Matching a required minimum direct gap within crystals of space group Pmm2

Among 10 crystals of space group Pmm2, the aim is to find one whose minimum direct gap equals 0.471 eV to within 0.060 eV. Candidates are calculated one after another with r2SCAN in VASP.

Earlier calculations provide the mean nearest-neighbour distance for all candidates. These values are collected below.

```json
[
  {"candidate": "ScCuSeO", "mean nearest-neighbour distance (Å)": 2.14},
  {"candidate": "Ba2ScNbO6", "mean nearest-neighbour distance (Å)": 2.15},
  {"candidate": "AlTlAsP", "mean nearest-neighbour distance (Å)": 2.47},
  {"candidate": "AlAgTeS", "mean nearest-neighbour distance (Å)": 2.54},
  {"candidate": "InCuSeS", "mean nearest-neighbour distance (Å)": 2.39},
  {"candidate": "AlGaIn2Sb4", "mean nearest-neighbour distance (Å)": 2.72},
  {"candidate": "Ba2TiPbO6", "mean nearest-neighbour distance (Å)": 2.15},
  {"candidate": "BeCdSeS", "mean nearest-neighbour distance (Å)": 2.29},
  {"candidate": "Si4Ge3Sn", "mean nearest-neighbour distance (Å)": 2.43},
  {"candidate": "TiWO5", "mean nearest-neighbour distance (Å)": 1.82}
]
```

For crystals of space group Pmm2, earlier results indicate that the mean nearest-neighbour distance and the minimum direct gap mostly move in opposite directions: a larger mean nearest-neighbour distance tends to accompany a smaller value of minimum direct gap. The choice of candidates follows this. The calculation for Si4Ge3Sn, taken first, yields 0.622 eV. This result is too high, so the next candidate has a larger mean nearest-neighbour distance: AlAgTeS, with 2.54 Å. It gives 0.353 eV. The last two results, joined by a straight line, point to a mean nearest-neighbour distance of about 2.49 Å. AlTlAsP, with 2.47 Å, is the closest remaining candidate and gives 0.471 eV. The crystal therefore meets the requirement, and no further candidate is examined.